Among 11 crystals that contain aluminium, a crystal with a formation energy within 0.0500 eV/atom of -0.6185 eV/atom is sought. Each candidate is calculated in turn with PET-MAD-S 1.6, using UPET.

The following table gives each candidate with its mean nearest-neighbour distance, taken from earlier calculations.

```json
[
  {"candidate": "YSc2Al2N5 (I4mm)", "mean nearest-neighbour distance (Å)": 2.0724},
  {"candidate": "Sc2AlIn3N6 (C2/m)", "mean nearest-neighbour distance (Å)": 2.1746},
  {"candidate": "Al2InBSb4 (R3m)", "mean nearest-neighbour distance (Å)": 2.5455},
  {"candidate": "Al3In2As3P2 (R3m)", "mean nearest-neighbour distance (Å)": 2.4636},
  {"candidate": "Sc2AlGaN4 (Imm2)", "mean nearest-neighbour distance (Å)": 2.0771},
  {"candidate": "Al4Sb3As (P-4m2)", "mean nearest-neighbour distance (Å)": 2.6086},
  {"candidate": "YScAl4N6 (Pm)", "mean nearest-neighbour distance (Å)": 1.9811},
  {"candidate": "Hf3TiAl2C2 (P-3m1)", "mean nearest-neighbour distance (Å)": 2.3948},
  {"candidate": "LaAl3Cu (I4mm)", "mean nearest-neighbour distance (Å)": 2.6014},
  {"candidate": "Ti3Ta2Al11 (P4mm)", "mean nearest-neighbour distance (Å)": 2.7585},
  {"candidate": "Al4P2S3 (P-6m2)", "mean nearest-neighbour distance (Å)": 2.4026}
]
```

Among crystals that contain aluminium, a larger mean nearest-neighbour distance has mostly gone with a higher formation energy in earlier results, and the search uses this as a guide.

The search begins with Al3In2As3P2. Its formation energy is -0.5164 eV/atom.

Above the target, the search moves to a smaller mean nearest-neighbour distance and takes Al4P2S3 (2.4026 Å). This gives -0.5958 eV/atom.

This crystal meets the target of -0.6185 eV/atom within the tolerance, and the search stops.